Calculations with LAK, performed in VASP, are used to determine the pressure at which K4CdAs2 (R-3m) attains an effective hole mass of 2.14 mₑ, within 0.02 mₑ. Results may be obtained at 0, 2, 4 and 6 GPa, but not at intermediate or other settings.

The initial run is made at 0 GPa and gives 2.03 mₑ. The value from the first run was too low, and that run already used an extreme setting. So the search can only go one way. 4 GPa comes next and gives 2.19 mₑ. A straight line through the last two runs reaches the target at about 2.8 GPa. The nearest available setting, 2 GPa, gives 2.11 mₑ. The search ended without a matching setting. The results for 2 GPa and 4 GPa, adjacent among the available settings, bracket the target of 2.14 mₑ, yet both lie outside the tolerance. The nearest result, 2.11 mₑ, belongs to 2 GPa, and a straight line between the two results reaches the target at approximately 2.8 GPa.